Screening crystals that contain zinc by band gap

We want to find, among 12 crystals that contain zinc, a crystal whose band gap is 1.325 eV, allowing 0.100 eV. The band gap is calculated for one candidate after another with revPBE+D3(BJ) in Quantum ESPRESSO. The geometry of each crystal comes from an earlier relaxation with PBE.

Each candidate's mean atomic mass is known in advance. Here they are.

| candidate | mean atomic mass (u) |
|---|---|
| MgZnO2 (Cmmm) | 30 |
| ZnCd3S4 (Cm) | 66 |
| MgZnTe2 (Cmmm) | 86 |
| MgZnSe2 (Cmmm) | 62 |
| Mg2Zn2HgTe5 (R3m) | 102 |
| ZnSe (wurtzite) | 72 |
| KNaZn2F6 (Fm-3m) | 31 |
| ZnCd3Te4 (Cm) | 114 |
| Ca3ZnF8 (Cmmm) | 28 |
| ZnCd3Se4 (Cm) | 90 |
| Zn4CdSe4S (R3m) | 72 |
| Zn2SeS (P3m1) | 60 |

In earlier results for crystals that contain zinc, the mean atomic mass and the band gap mostly move in opposite directions: a higher mean atomic mass tends to come with a smaller band gap. This informs which candidate we take. The search begins with MgZnSe2, whose band gap turns out to be 1.890 eV. The result exceeds the target. Next comes ZnSe, with a higher mean atomic mass of 72 u, and it gives 1.326 eV. That matches the target of 1.325 eV, so this crystal is the one sought.